# Crystals with the rutile structure that contain hydrogen and their lattice parameters c: finding a match

We're looking among 8 crystals with the rutile structure that contain hydrogen for one with a lattice parameter c of 3.8860 Å, give or take 0.0400 Å. Each candidate is calculated with PBEsol in VASP, one after the other.

For each candidate the mean atomic mass is already available, as listed below.

| candidate | mean atomic mass (u) |
|---|---|
| MgH2 | 8.8 |
| PbH2 | 69.7 |
| CaH2 | 14.0 |
| HgH2 | 67.5 |
| BeH2 | 3.7 |
| LaH2 | 47.0 |
| EuH2 | 51.3 |
| TiH2 | 16.6 |

Among crystals with the rutile structure that contain hydrogen, a higher mean atomic mass has mostly gone with a larger lattice parameter c in earlier results, so we can use the mean atomic mass as a guide. For the first run we take CaH2 and get 3.6520 Å. Too low. We go to a higher mean atomic mass and take TiH2, whose mean atomic mass is 16.6 u. That gives 3.1448 Å. The rule of thumb doesn't hold for TiH2: the result got further from the target, so other things matter besides the mean atomic mass. We're under the target, so the next candidate should have a higher mean atomic mass. EuH2 has 51.3 u, and it comes out at 3.8965 Å. This result falls within the tolerance, which makes this crystal the one being looked for.